The task: find among 11 crystals of three elements one whose minimum direct gap is 0.8 eV, within 0.1 eV. I worked through the candidates one at a time with r2SCAN in VASP 6.6.1. I started from the known mean atomic mass of each candidate:

| candidate | mean atomic mass (u) |
|---|---|
| Pb2TeSe (P4/mmm) | 155.24 |
| Ca3SiSe (Imma) | 45.46 |
| Sr3GeSe4 (Pm-3m) | 81.42 |
| Li2PbO2 (C2/c) | 50.62 |
| Ga4As3P (Pmm2) | 66.83 |
| SnPb5Se6 (P2/m) | 135.71 |
| YNbO4 (P2_1) | 40.97 |
| AlInO3 (I4/mcm) | 37.96 |
| Zn3HgTe4 (P3m1) | 113.39 |
| Ca2SO (Pmma) | 32.05 |
| Si5Ge7N16 (P1) | 31.18 |

Among crystals of three elements, earlier results suggest that a higher mean atomic mass mostly goes with a smaller minimum direct gap. That gave me a way to choose.

The first candidate is Sr3GeSe4, and its minimum direct gap comes out as 1.2 eV.

The result is above the target, so I picked Zn3HgTe4, whose mean atomic mass is higher at 113.39 u. It gives 0.8 eV.

This crystal fits the target of 0.8 eV, and I stopped there after two runs.